This search looked for the biaxial strain in the (001) plane at which V6PdPt (P4/mmm) had a density of states near the Fermi level of 1.329 states/eV per atom, within 0.006 states/eV per atom. All runs used PBE in Quantum ESPRESSO 7.5. Calculations were possible only at -1, -0.5, 0, +0.5 and +1 %, so the search was restricted to these settings.

At 0 %, the first calculation gave 1.284 states/eV per atom. The value was below the target. Since a single run gave no direction, we tried -1 % next, which gave 1.230 states/eV per atom. A linear estimate from the last two runs put the target at about +0.83 %, so we ran at +1 %, the closest setting available. It gave 1.346 states/eV per atom. A straight line through the last two runs reached the target at about +0.71 %. The nearest available setting was +0.5 %, which gave 1.316 states/eV per atom. Both +0.5 % and +1 % were run, and their results bracketed 1.329 states/eV per atom without either falling inside the tolerance. The nearer one was +0.5 %, which gave 1.316 states/eV per atom. Joining the two results by a straight line suggested that the target would be met at about +0.72 %.